Aim: to find which of 12 crystals that contain potassium has an effective electron mass of 1.595 mₑ, within 0.090 mₑ. The effective electron mass is calculated with r2SCAN in VASP, one candidate at a time.

The band gap of each candidate is known from earlier calculations and is listed below.

| candidate | band gap (eV) |
|---|---|
| KYO2 (R-3m) | 4.56 |
| KAuH2S2 (Pm) | 1.49 |
| KAlGeO4 (P31c) | 4.50 |
| KSrGeO3F (P-6m2) | 3.26 |
| KCdP (P4/nmm) | 1.03 |
| Cs5KS6 (Amm2) | 1.89 |
| K2SeOF4 (Cmcm) | 5.62 |
| K3Sb (P6_3/mmc) | 0.80 |
| K4NbVAg2S8 (F222) | 1.65 |
| K2CO3 (C2/c) | 4.64 |
| KMgNiIO6 (P312) | 2.47 |
| K2SnO3 (Pnma) | 2.87 |

Within crystals that contain potassium, the band gap and the effective electron mass have so far tended to rise together, those with a larger band gap mostly having a larger effective electron mass. This informs the selection.

The calculation of KCdP, as first candidate, yields 0.150 mₑ.

Since the value lies below the target, KSrGeO3F is chosen for its larger band gap of 3.26 eV. Its result is 0.547 mₑ.

This is too low, so a crystal with a larger band gap is taken next: K2CO3, with 4.64 eV. It gives 0.588 mₑ.

Too low. Moving to a larger band gap, the search takes K2SeOF4, whose band gap is 5.62 eV, and obtains 2.536 mₑ.

No crystal was found to meet the target of 1.595 mₑ. According to the rule governing the search and the values obtained so far, the required band gap lies between 4.64 eV and 5.62 eV, and none of the untried candidates lies within that span. Closest recorded value: 2.536 mₑ, for K2SeOF4.